This search asks at which biaxial strain in the (001) plane AlCl3 (C2/m) reaches a mean nearest-neighbour distance of 2.338 Å, within 0.001 Å. VASP with PBE+D3(BJ) supplies the values. Only the settings -0.75, 0, +0.75 and +1.5 % are available for a run, and the search stays within them.

At 0 %, the first calculation yields 2.329 Å. So far the value is too low. We know that stretching a crystal usually moves its atoms apart. This points to +1.5 % as the next setting, and it yields 2.340 Å. With the target between the results at 0 % and +1.5 %, the next setting is +0.75 %. It returns 2.335 Å. The target of 2.338 Å lies between the results for +0.75 % and +1.5 %, two neighbouring settings, but neither result falls within the tolerance. The closest is +1.5 %, with 2.340 Å. A straight line between the two results reaches the target at about +1.20 %.